Goal: a maximum zone-centre phonon frequency without LO shift of 385 cm⁻¹ ± 20 cm⁻¹ among 11 crystals of space group Pm. Candidates are calculated one by one (GFN1-xTB, tblite).

Known mean nearest-neighbour distances of the candidates, from earlier calculations:

| candidate | mean nearest-neighbour distance (Å) |
|---|---|
| HfSi5N8 | 1.772 |
| Al6SbAsP4 | 2.387 |
| Al4AsP3 | 2.391 |
| Al2AsP | 2.386 |
| AlGa3As3P | 2.435 |
| Ga7BAs8 | 2.364 |
| Si5GeSn2 | 2.430 |
| Ge6SnPb | 2.528 |
| HfSi5C6 | 1.937 |
| AlGa5As6 | 2.472 |
| Ga8As3P5 | 2.449 |

For crystals of space group Pm, earlier results link a larger mean nearest-neighbour distance mostly to a lower maximum zone-centre phonon frequency without LO shift. The next candidate is picked accordingly.

Start with HfSi5C6: 819 cm⁻¹. Above the target, so a larger mean nearest-neighbour distance is needed: Al4AsP3, at 2.391 Å, gives 394 cm⁻¹. So this crystal is the one sought.